### Finding the biaxial strain in the (0001) plane that gives Bi5SbTe6 (P3m1) a target density

Target: a density of 8.10 g/cm³ for Bi5SbTe6 (P3m1), within 0.01 g/cm³. The setting varied is biaxial strain in the (0001) plane, and each run is carried out with PBE+D3(BJ) in VASP. No intermediate settings are available, as runs are limited to -1.5, -0.75, 0, +0.75 and +1.5 %.

The first run, at 0 %, gives 8.05 g/cm³. Because stretching a crystal usually lowers its density and the current value is too low, the workflow selects -1.5 % as the next setting. It returns 8.16 g/cm³.

A linear estimate from the last two results puts the target at roughly -0.68 %, so the next run is at -0.75 %. It gives 8.11 g/cm³. The result is close enough to 8.10 g/cm³, and the search stops here after three runs.